Our task is to find the biaxial strain in the (001) plane that brings the mean nearest-neighbour distance of InCuSe2 (I-42d) to 2.4629 Å, within 0.0005 Å. Each trial is a calculation with PET-OMat-S+D3(BJ), run in UPET 0.3.1. The choice is restricted. Runs are possible at -1, -0.5, 0, +0.5 and +1 %, and not at values in between.

The first run, at 0 %, gives 2.4602 Å.

Here the result is too low. Since stretching a crystal usually moves its atoms apart, we can tell where to look rather than guess. The next run uses +0.5 %, and it yields 2.4627 Å. That value is near enough to the target, so we stop after two runs.